At which biaxial strain in the (10-10) plane does the mean nearest-neighbour distance of MgZnO2 (P3m1) come to 1.9807 Å, within 0.0009 Å? We find out with PBE+D3 in SIESTA 5.4.2. We restrict the search to the settings we can compute, which are -2, -1, 0, +1 and +2 %.

The search starts at +1 %, with a result of 1.9958 Å.

Our current result is too high. Because stretching a crystal usually moves its atoms apart, we choose 0 % next. That run gives 1.9912 Å.

A straight line through the last two runs reaches the target at about -2.3 %. The nearest available setting is -2 %. It gives 1.9809 Å.

That is close enough to 1.9807 Å, and we stop here after three runs.